# Looking for the biaxial strain in its plane that gives MoS2 (single layer) the wanted film height

Task: tune the biaxial strain in its plane until MoS2 (single layer) has a film height of 3.142 Å, within 0.005 Å. All runs are PBE in ABINIT. The available settings are limited to -2.4, -1.2, 0, +1.2 and +2.4 %, and the answer must be sought among these.

We started at 0 % and got 3.126 Å. Too low so far. To see which direction helps, a second run at +1.2 %: 3.101 Å. From a straight line through the two latest results, the target should be near -0.8 %. At -1.2 %, the closest option, the result is 3.152 Å. So the available settings skip over the target: -1.2 % and 0 % are adjacent, their results straddle 3.142 Å, and both are outside the tolerance. Closest is -1.2 % at 3.152 Å. Linear interpolation between them suggests about -0.7 %.

The table below collects the runs above, oldest first.

<table>
<tr><th>strain (%)</th><th>height (Å)</th></tr>
<tr><td>0</td><td>3.126</td></tr>
<tr><td>1.2</td><td>3.101</td></tr>
<tr><td>-1.2</td><td>3.152</td></tr>
</table>